### Which of the crystals of space group R3m that contain oxygen has the wanted density

Using r2SCAN in VASP, candidates from 13 crystals of space group R3m that contain oxygen are calculated one after the other until one has a density within 0.20 g/cm³ of 7.12 g/cm³.

Below, each candidate with its mean atomic mass, which is known beforehand.

| candidate | mean atomic mass (u) |
|---|---|
| ScGaO3 | 32.5 |
| Al4Cd2S7O | 40.9 |
| AlInCdO4 | 45.5 |
| SnSiO3 | 39.0 |
| ZnO | 40.7 |
| ScSbO3 | 42.9 |
| Fe3PO7 | 28.2 |
| BaTiO3 | 46.6 |
| NaPCO | 20.5 |
| ScBiO3 | 60.4 |
| AlBiO3 | 56.8 |
| CoBiO3 | 63.2 |
| LuGaO3 | 58.5 |

Earlier results for crystals of space group R3m that contain oxygen show that those with a higher mean atomic mass mostly have a higher density. This guides the choice among the candidates.

A first calculation on AlBiO3 returns 8.43 g/cm³.

With the value too high, ScSbO3 comes next for its lower mean atomic mass of 42.9 u, and it gives 4.80 g/cm³.

The two most recent results, joined by a straight line, point to a mean atomic mass of roughly 51.8 u. BaTiO3, with 46.6 u, is the nearest remaining candidate, and its calculation gave 5.89 g/cm³.

The search ends here with no match after three runs. Going by the results so far and the rule that guided the search, the wanted crystal should have a mean atomic mass between 46.6 u and 56.8 u, but none of the untried candidates falls in that range. The closest result was for BaTiO3, at 5.89 g/cm³.